Screening crystals of space group P-3m1 by effective electron mass

The question is which of the 11 crystals of space group P-3m1 reaches an effective electron mass of 0.39 mₑ within 0.02 mₑ. Each candidate gets its own calculation with r2SCAN in the unnamed code. Earlier calculations provide the minimum direct gap of every candidate. The table shows them.

| candidate | minimum direct gap (eV) |
|---|---|
| Ba3TiSn2O9 | 3.5 |
| CaCu2Te2 | 1.5 |
| Ba3HfSn2O9 | 3.6 |
| Hf3SnPb2O9 | 2.6 |
| YGa2InO6 | 2.8 |
| Ba3Zr2HfO9 | 4.1 |
| CsScMo2O8 | 4.1 |
| Ba3ZrSn2O9 | 3.8 |
| HgPb2SeS2 | 0.9 |
| Y2O3 | 5.2 |
| CaCu2Se2 | 1.2 |

Earlier results on crystals of space group P-3m1 give a trend. Where the minimum direct gap is larger, the effective electron mass is mostly larger. The choice of candidate follows it.

1. The search starts with CaCu2Se2, whose effective electron mass is 0.15 mₑ.
2. The result is below the target, so a crystal with a larger minimum direct gap comes next. This is YGa2InO6, with 2.8 eV. Its result is 0.32 mₑ.
3. By a straight line through the last two results, the target lies near a minimum direct gap of 3.5 eV. Ba3TiSn2O9 comes closest among the rest (3.5 eV) and gives 0.49 mₑ.

Nothing was found in three runs. By the search rule and the results so far, the minimum direct gap of the wanted crystal lies between 2.8 eV and 3.5 eV. No candidate left to try falls there. The closest was YGa2InO6's, 0.32 mₑ.